For Ge3Sb2Te3Se3 (Cm), the share of Se replaced by S is varied until the lattice parameter b comes to 5.960 Å within 0.003 Å, with each run calculated by PET-MAD-S 1.6 in UPET 0.3.1. At present, the calculations can be carried out at 0, 33.3, 66.7 and 100 % only.

A first run at 33.3 % comes out at 5.950 Å. Since the value is too low and a single run gives no direction, 100 % is tried next, with a result of 5.909 Å. Next comes 0 %, on the other side, because the last step moved away from the target. The result is 5.961 Å. Here the result falls within the tolerance around the target 5.960 Å, and the search ends.